The task is to find, among 8 crystals that contain zinc, one whose maximum atomic spin moment equals 2.7 μB within 0.1 μB. Calculations with LDA in GPAW are done one candidate at a time. The table below gives the density of states near the Fermi level of each candidate, taken from earlier calculations.

| candidate | structure | DOS within 0.2 eV of the Fermi level (states/eV per atom) |
|---|---|---|
| MnZnS2 | P4/mmm | 0.43 |
| MnZnO2 | P-6m2 | 0.28 |
| MnZn3 | Cu3Au type | 0.48 |
| ZnNiPd2 | Pmm2 | 0.95 |
| ZnInCo4 | P-6m2 | 1.60 |
| ZnCo | CsCl type | 1.44 |
| ZnFeO2 | P-6m2 | 0.69 |
| MnZn3Be3Co | P-4m2 | 0.50 |

The choice is guided by a trend. For crystals that contain zinc, those with a higher density of states near the Fermi level mostly show a smaller maximum atomic spin moment.

The starting candidate is MnZn3Be3Co. The value obtained is 1.6 μB.

The value is too low. A lower density of states near the Fermi level is called for, so MnZnO2 comes next (0.28 states/eV per atom). The result is 4.2 μB.

On a linear estimate, the target corresponds to a density of states near the Fermi level of about 0.41 states/eV per atom. The nearest remaining candidate is MnZnS2, with a density of states near the Fermi level of 0.43 states/eV per atom. It yields 3.5 μB.

The result lies above the target. We therefore turn to a crystal with a higher density of states near the Fermi level: MnZn3, at 0.48 states/eV per atom. Its value is 1.8 μB.

The search ends here without a match. The results so far, together with the rule that guided the search, place the wanted crystal at a density of states near the Fermi level between 0.43 states/eV per atom and 0.48 states/eV per atom. None of the untried candidates lies in that range. The closest result was that of MnZnS2, at 3.5 μB.